Question: which share of Pt replaced by Pd gives PtSi2 (Pnnm) a lattice parameter b of 6.071 Å, within 0.002 Å? It is answered by runs with MACE-MPA-0 in MACE. Only the following settings are available: 0, 25, 50, 75 and 100 %.

At 50 %, the first run gives 6.060 Å. Too low so far. A second run at 75 %, needed to see the direction, gives 6.072 Å. This is within the tolerance, so the search ends here.